The question here is which thickness of a film with (110) faces sets the ionisation energy of InSb (zinc blende) to 4.552 eV, within 0.003 eV, and we answer it with revTPSS calculations in VASP. We use crystal structures that were relaxed beforehand with r2SCAN. Calculations are possible at 7, 9.3, 11.6 and 13.9 Å and at no intermediate or further settings.

The first run, at 13.9 Å, gives 4.545 eV.

A first result below the target at the outermost setting leaves only one direction open. The search therefore turns to 11.6 Å and finds 4.552 eV. This lies within the tolerance of the target, so the search ends.